# Finding a crystal with a given volume per atom among crystals that contain sulfur

The question is which of 13 crystals that contain sulfur has a volume per atom of 28.787 Å³ within 0.600 Å³. To answer it, we calculate the volume per atom with MACE-MPA-0 in MACE 0.3.16, taking the candidates one by one.

The mean atomic mass of each candidate is known beforehand and is listed below.

```json
[
  {"candidate": "CuSiAsS (R3m)", "mean atomic mass (u)": 50},
  {"candidate": "Nb2S5 (C2)", "mean atomic mass (u)": 49},
  {"candidate": "Sr3SiS (P3m1)", "mean atomic mass (u)": 65},
  {"candidate": "LiVS2 (P-3m1)", "mean atomic mass (u)": 31},
  {"candidate": "CsGaS2 (C2/c)", "mean atomic mass (u)": 67},
  {"candidate": "MgSnS2 (Pmmm)", "mean atomic mass (u)": 52},
  {"candidate": "Rb2LaLuS4 (C2/m)", "mean atomic mass (u)": 77},
  {"candidate": "CsCoCuS2 (I-4m2)", "mean atomic mass (u)": 64},
  {"candidate": "Rb2Y2S3O (Pm)", "mean atomic mass (u)": 58},
  {"candidate": "SnS2 (Pbcn)", "mean atomic mass (u)": 61},
  {"candidate": "GePbS2O2 (Cmmm)", "mean atomic mass (u)": 63},
  {"candidate": "Ge3SeS2 (P-3m1)", "mean atomic mass (u)": 60},
  {"candidate": "Pb3SeS2 (Immm)", "mean atomic mass (u)": 127}
]
```

Within crystals that contain sulfur, earlier results show that a larger volume per atom is mostly found together with a higher mean atomic mass, and we let this guide the choice.

The search opens with LiVS2, whose calculated volume per atom is 15.442 Å³. To raise the result, a candidate with a higher mean atomic mass is selected: Rb2LaLuS4 (77 u), giving 28.781 Å³. With this result inside the tolerance, we have found the crystal we were looking for.